### Matching the band gap of KMg4As2P (P4/mmm) to a goal through the pressure

Using G0W0@r2SCAN in VASP, we look for the pressure that brings the band gap of KMg4As2P (P4/mmm) to 1.81 eV, with a tolerance of 0.02 eV. All calculations start from crystal structures relaxed with HSE06. The available settings are limited to 0, 1, 2, 3 and 4 GPa.

We start at 0 GPa and get 2.15 eV. The first run already used a setting at one end of the range, and its result came out too high. That leaves only the settings on one side, so the next run uses 2 GPa, which gives 1.98 eV.

The last two runs, joined by a straight line, put the target at roughly 4.0 GPa. At 4 GPa, the closest setting to that, the result is 1.80 eV. The result is close enough to the target, so we are done after three runs.